At what strain along a shortest lattice vector under uniaxial stress does the electron affinity of GeSn3S8 (single layer) come to 5.50 eV, within a tolerance of 0.01 eV? This is settled by calculations at the r2SCAN level in VASP. Calculations are, however, available only at 0, +1, +2 and +3 %, so the answer must be drawn from these settings alone.

We begin at 0 %, which gives 5.43 eV.

At the extreme setting tried first, the value came out too low. This leaves only the settings on one side of it, and of these +1 % is the next to be tried, yielding 5.50 eV. As this is within the tolerance of the target, the search is complete, having required two runs in all.